At which biaxial strain in the (0001) plane does the volume per atom of GaInO3 (R3c) come to 11.21 Å³, within 0.02 Å³? We answer this with PET-MAD-S 1.6 calculations in UPET. Runs are available at -0.8, 0, +0.8 and +1.6 % and at no other setting.

The first run, at 0 %, gives 10.99 Å³. With the value too low, the study turns to the side that the physics favours, because stretching a crystal usually gives it more volume. It runs +0.8 % and obtains 11.10 Å³.

The last two runs define a straight line that hits the target at about +1.60 %. We calculate at the nearest available setting, +1.6 %, which gives 11.21 Å³. The result lies within the tolerance, which ends the search after three runs.